Search among 12 point defects in crystals that contain oxygen for a change in volume per atom of -6.97 %, tolerance 0.20 %. Method: HSE06 in the unnamed plane-wave code, one candidate per run. The candidates and their distance to the site's neighbours, as found in earlier calculations, are as follows.

```
candidate  crystal structure                      defect  mean distance to neighbours (Å)
Ba3SiO5               I4/mcm  Ge-doped, cell of 72 atoms                             1.75
Bi2SeO2               I4/mmm  Si-doped, cell of 25 atoms                             3.55
ZnGeO3                   R3c   P-doped, cell of 40 atoms                             2.20
AlWO4                   C2/m   B-doped, cell of 36 atoms                             2.04
La2MgGeO6                R-3  Si-doped, cell of 40 atoms                             1.81
SiO2                P4_12_12   C-doped, cell of 48 atoms                             1.38
Ba2In2O5                Ima2   P-doped, cell of 36 atoms                             2.46
Nb4O5               P4_2/nmc                       10% N                             2.12
CaSnO3                   R-3   P-doped, cell of 40 atoms                             2.57
YGaO3                 P6_3cm  Al-doped, cell of 30 atoms                             1.90
Sr2RuO4               I4/mmm   P-doped, cell of 35 atoms                             2.07
Li2O            antifluorite  Hg-doped, cell of 48 atoms                             2.35
```

Earlier results for point defects in crystals that contain oxygen show that a larger distance to the site's neighbours mostly goes with a larger change in volume per atom. This guides the choice. We start with P-doped Ba2In2O5. Result: 4.03 %. Above target. Next candidate: C-doped SiO2, whose distance to the site's neighbours is smaller at 1.38 Å. Result: -6.92 %. This crystal fits the target -6.97 %. The search ends here, after two runs.